We have 10 sheets that contain zirconium and want the one whose energy above the bulk is 0.62 J/m², give or take 0.01 J/m². Using PBE+D3(BJ) in the unnamed code, we compute the energy above the bulk candidate by candidate.

The table lists the mean nearest-neighbour distance of each candidate, as known from earlier calculations.

| candidate | form | mean nearest-neighbour distance (Å) |
|---|---|---|
| ZrTe2 | 4 layers | 2.889 |
| ZrSnSe4 | single layer | 2.702 |
| Zr3HfSe8 | 3 layers | 2.678 |
| ZrSeS | 2 layers | 2.601 |
| ZrTiSe4 | 2 layers | 2.587 |
| Zr2TiSnN4Cl4 | 3 layers | 2.201 |
| ZrHfS4 | single layer | 2.548 |
| ZrSnS4 | 3 layers | 2.557 |
| ZrSe3 | single layer | 2.558 |
| Zr2HfTaS8 | single layer | 2.501 |

Among sheets that contain zirconium, a larger mean nearest-neighbour distance mostly goes with a higher energy above the bulk, according to earlier results. That helps us pick the next candidate.

The first candidate, ZrSe3, comes out at 0.44 J/m². Below the target, so we choose ZrTe2, whose mean nearest-neighbour distance of 2.889 Å is larger, and obtain 0.62 J/m². This crystal meets the target, and we stop after two runs.